### How the strain along [010] under uniaxial stress sets the transverse strain of Cd2TeSe (Cm)

Calculations with PET-MAD-S 1.6, run in UPET 0.3.1, are used to find the strain along [010] under uniaxial stress that brings the transverse strain of Cd2TeSe (Cm) to -1.0 %, allowing 0.1 % either way. The calculations can only be run at a fixed set of settings, however: -3, -1.5, +1.5 and +3 %.

The first run, at +1.5 %, gives -0.5 %.
So far the value is too high. Since a crystal that is stretched in one direction usually shrinks across it, the next setting to try is +3 %, which gives -1.0 %.
That lies within the tolerance, and no further runs are needed.